The minimum direct gap of AlGaIn2O6 (R3) should reach 2.05 eV, within 0.01 eV. The biaxial strain in the (0001) plane needed for this is found by PBE calculations in ABINIT. Calculations are available only at 0, +0.8, +1.6 and +2.4 %.

The run at +0.8 % comes first and gives 1.95 eV. The value is too low. With a single run the direction is unclear, so a second run is made at 0 %. It gives 2.04 eV. The result is within tolerance, which ends the search after two runs.